## Screening crystals that contain tantalum for a target shear modulus

Sought among 10 crystals that contain tantalum: a shear modulus of 139 GPa, within 5 GPa. Candidates are calculated one at a time with PET-MAD-S 1.6 in UPET 0.3.1.

The volume per atom of the candidates, from earlier calculations:

```
candidate,structure,volume per atom (Å³)
TaSi3Ge3C,Cm,18.87
TaNbW2As8,Cm,17.71
TaNb2,cubic Laves,18.39
TaNbPN,P1,13.54
TaNbAs2P2,Cm,17.12
KTaO3,cubic perovskite,12.74
Ta2NbCN2,P-6m2,11.07
SrTaNb2C6,Cm,12.55
HfTaC2,P4/mmm,11.70
ZrTaSi2,P2_1/m,16.20
```

In earlier results for crystals that contain tantalum, volumes per atom and shear moduli mostly move in opposite directions: a larger volume per atom usually means a lower shear modulus. This guides the choice.

For TaNb2, the first candidate, shear modulus is 40 GPa. Since the target is undershot, the next candidate is SrTaNb2C6, whose volume per atom is smaller at 12.55 Å³, and it returns 42 GPa. Since the result falls short, the next pick has a smaller volume per atom: Ta2NbCN2 at 11.07 Å³, yielding 181 GPa. A straight line through the last two results gives a volume per atom of about 11.52 Å³. The nearest candidate left, HfTaC2 with 11.70 Å³, gives 159 GPa. The results and the search rule point to a volume per atom between 11.70 Å³ and 12.55 Å³. No untried candidate falls inside that range, so the search stops here. The closest was HfTaC2, at 159 GPa.